Goal: find the share of Se replaced by Te that gives Ga2SeS (single layer) a band gap of 2.292 eV, to within 0.030 eV. Method: r2SCAN in GPAW 26.7.0. The available settings are 0, 25, 50, 75 and 100 %. No other values can be run.

Starting at 100 % gives 2.056 eV. As the first run was made at an end of the range and fell short, there is just one direction left to explore. Trying 50 % gives 2.280 eV. The result lies within the tolerance, so the search is over.